A mean nearest-neighbour distance of 2.1401 Å, within 0.0300 Å, is the target for a search among 11 crystals that contain aluminium. Each candidate is calculated in turn with PW91 in VASP 6.6.1.

The mean atomic mass is already known for each candidate and is listed below.

```
candidate,structure,mean atomic mass (u)
ScAlN2,P4/mmm,25.0
SrAl2B2O7,R32,22.9
ScAlGa2N4,Pm,33.4
SrAl2B2Se7,R32,59.7
Al2Ir,P4/mmm,82.1
ZrAl8Co4,I4/mmm,41.8
SrAl2B2S7,R32,32.3
LaYAl2O6,P4/mmm,37.8
AlCo2Si2,P-3m1,40.2
TiAl2Ru3,P-3m1,67.5
NaAlAg3,P6/mmm,74.7
```

A trend is known from earlier results for crystals that contain aluminium: a higher mean atomic mass mostly goes with a larger mean nearest-neighbour distance. It is applied here to guide the choice.

A value of 2.5676 Å is calculated for the first candidate, Al2Ir. As the last value lies above the target, SrAl2B2Se7, with a lower mean atomic mass of 59.7 u, follows. It yields 2.1380 Å. The crystal sought is thereby found, and no further candidates are examined.